**Looking through crystals of space group Fm-3c for the right lattice parameter a**

Here is the search for a lattice parameter a of 13.806 Å, within 0.070 Å, among 8 crystals of space group Fm-3c. Each candidate was calculated in turn with PBEsol in VASP 6.6.1. Below is the mean atomic mass of each candidate, which was known beforehand.

```json
[
  {"candidate": "KZn13", "mean atomic mass (u)": 64},
  {"candidate": "KCd13", "mean atomic mass (u)": 107},
  {"candidate": "NaCd13", "mean atomic mass (u)": 106},
  {"candidate": "LiZn13", "mean atomic mass (u)": 61},
  {"candidate": "SrZn13", "mean atomic mass (u)": 67},
  {"candidate": "CsCd13", "mean atomic mass (u)": 114},
  {"candidate": "NaZn13", "mean atomic mass (u)": 62},
  {"candidate": "MgZn13", "mean atomic mass (u)": 62}
]
```

The guide here was a trend from earlier results for crystals of space group Fm-3c, in which a higher mean atomic mass mostly comes with a larger lattice parameter a.

The first candidate was KZn13, and its lattice parameter a came out as 12.111 Å. Since the result was too low, I moved to a crystal with a higher mean atomic mass, KCd13 (107 u), and got 13.709 Å. To bring the value up, I chose CsCd13, with a higher mean atomic mass of 114 u, and it gave 13.784 Å. This one fits, and the search ended after three runs.